**Finding the pressure that gives Ca2TaBiO6 (P2_1/c) a wanted volume per atom**

At which pressure does the volume per atom of Ca2TaBiO6 (P2_1/c) reach 13.9 Å³, within 0.1 Å³? To answer this, calculations with PBE in CP2K 2026.2 are run at several settings. Runs can be made at 0, 4, 8 and 16 GPa, but not at values in between or beyond these.

We begin at 0 GPa, where the calculation yields 14.4 Å³. The result up to this point is too high. It is known that pressure lowers the volume per atom, so the setting has to be shifted accordingly, and with 8 GPa the calculation gives 13.5 Å³. From the last two points, a straight line hits the target at about 4.4 GPa. Running at 4 GPa, as close as the settings allow, yields 13.9 Å³. This meets the target of 13.9 Å³ within the tolerance, and so the search is finished.